For MgTe (rock salt), we search for the biaxial strain in the (001) plane that brings the mean nearest-neighbour distance to 2.941 Å, allowing a deviation of 0.001 Å. All runs use PBEsol in Quantum ESPRESSO 7.5. Only the following settings are available for runs: 0, +0.5, +1 and +1.5 %.

The first run, at 0 %, gives 2.953 Å. The result at the extreme setting exceeds the target, which leaves settings on a single side. Of these, +0.5 % is the next to run, and it returns 2.946 Å. If the value changes linearly, the target lies at about +0.86 %. So we take +1 %, the nearest setting, and find 2.939 Å. Between +0.5 % and +1 %, which are adjacent settings, the result crosses the target of 2.941 Å. Neither of them is within the tolerance, however. Of the two, +1 % comes closest with 2.939 Å. Drawing a straight line between the two results, we would expect the target at about +0.86 %.